This search covers 11 crystals of space group P3m1 that contain sulfur. The target band gap is 2.9 eV, within 0.1 eV. Candidates are calculated one after the other with r2SCAN+D4 in VASP.

The table gives the known mean atomic mass of each candidate.

| candidate | mean atomic mass (u) |
|---|---|
| Al4Te2SeS | 59 |
| Hg2SeS | 128 |
| Cd6TeSe3S2 | 92 |
| Hg6TeSe3S2 | 136 |
| Cd2HgS3 | 87 |
| In2Se2S | 84 |
| CdZnS2 | 60 |
| GaTlS2 | 85 |
| Ga4Se3S | 68 |
| In4TeSeS2 | 91 |
| MgZn3S4 | 44 |

Among crystals of space group P3m1 that contain sulfur, a higher mean atomic mass mostly goes with a smaller band gap, according to earlier results. We use this to choose the next candidate.

Al4Te2SeS is calculated first. The band gap is 1.3 eV.

Below the target. Next candidate: MgZn3S4, with a lower mean atomic mass of 44 u. Result: 2.9 eV.

It meets the target of 2.9 eV within the tolerance. The search stops after two runs.